We want to know the pressure at which Pt2Si (P6_3/mmc) has a density of 16.28 g/cm³, to within 0.05 g/cm³. The runs below were done with PBEsol in CP2K 2026.2. Results can be looked up for the settings 0, 3, 6 and 12 GPa, but not for any intermediate setting.

The search begins with a run at 0 GPa. The result is 15.83 g/cm³.

At this point the result is too low. It is known that pressure raises the density. The search therefore continues with 6 GPa, and the value becomes 16.28 g/cm³. With this result the target of 16.28 g/cm³ is met, and the search ends.